## Finding the biaxial strain in the (11-20) plane at which ZnTe (P6_422) reaches a target strain normal to the plane

The goal is a strain normal to the plane of -0.91 % for ZnTe (P6_422), within 0.20 %, by adjusting the biaxial strain in the (11-20) plane. The runs below were done with HSE06 in the unnamed code. Of all the settings one might want, only -2.4, -1.2, +1.2 and +2.4 % can actually be computed.

Starting at +2.4 %, the calculation gives -1.68 %. So far the result is too low, and because a crystal that is stretched in a plane usually gets thinner across it, the search moves to +1.2 %. That run gives -0.88 %. That counts as a match for the target, and the search is finished after two runs.